Which pressure gives Sr4ZrTi3O12 (Pmmm) a volume per atom of 12.115 Å³, within 0.020 Å³? Runs with PET-MAD-S 1.6 in UPET settle it. Calculations can be done at 0, 2, 4 and 6 GPa and at no other setting.

A run at 0 GPa yields 12.506 Å³. 2 GPa comes next, because pressure lowers the volume per atom and the value so far is too high. It gives 12.366 Å³. A straight line through the last two runs reaches the target at about 5.6 GPa. The nearest available setting is 6 GPa, which gives 12.107 Å³. That result is close enough to 12.115 Å³. The search stops after three runs.